Finding the biaxial strain in the (0001) plane that gives In2AsN (P3m1) a desired mean nearest-neighbour distance

At which biaxial strain in the (0001) plane does the mean nearest-neighbour distance of In2AsN (P3m1) come to 2.3373 Å, within a tolerance of 0.0006 Å? To answer this, a series of PET-OMat-S calculations was run in UPET. Calculations are available only at -1.5, -0.75, 0, +0.75 and +1.5 %, so the answer can be given only in terms of these settings.

The first run, at +1.5 %, gives 2.3487 Å. The present value is too high. Given that stretching a crystal usually moves its atoms apart, the appropriate step is towards +0.75 %, and the run at that setting returned 2.3454 Å. The last two runs, joined by a straight line, suggest that the target lies at about -1.09 %. The next run therefore uses -0.75 %, the nearest setting available, and gives 2.3394 Å. A linear estimate based on the last two runs puts the target near -1.27 %. Since the closest setting available is -1.5 %, the run is made there, with a result of 2.3370 Å. The result is thus within the tolerance, which concludes the search after four runs.